**Searching crystals that contain arsenic for a given formation energy**

Which of 12 crystals that contain arsenic has a formation energy of −0.199 eV/atom, within 0.010 eV/atom? This is answered by calculating the formation energy of one candidate at a time, with PBE+D3 in GPAW. The table below lists the mean nearest-neighbour distance of each candidate, taken from earlier calculations.

| candidate | mean nearest-neighbour distance (Å) |
|---|---|
| Ga4SbAs2P (Pm) | 2.463 |
| Al2SbAs (P3m1) | 2.541 |
| Ga4SbAs3 (Amm2) | 2.504 |
| Ga3As2P (Imm2) | 2.420 |
| Al3AsPN (P3m1) | 2.155 |
| Al4SbAs2P (Pm) | 2.454 |
| Ga3InAs4 (P-43m) | 2.511 |
| SiAs2O7 (P6_3/m) | 1.719 |
| Al4SbAs3 (Amm2) | 2.496 |
| GaInAs2 (P-4m2) | 2.537 |
| In4SbAs2P (Pm) | 2.634 |
| InBSbAs (P3m1) | 2.291 |

Within crystals that contain arsenic, previous results show a link between the two properties: a larger mean nearest-neighbour distance mostly means a higher formation energy. The next candidate is chosen with this in mind. The search begins with Al2SbAs, which gives −0.278 eV/atom. That is below the target. The next candidate therefore has a larger mean nearest-neighbour distance: In4SbAs2P, at 2.634 Å, which gives −0.205 eV/atom. This is the crystal that was looked for, found after two runs.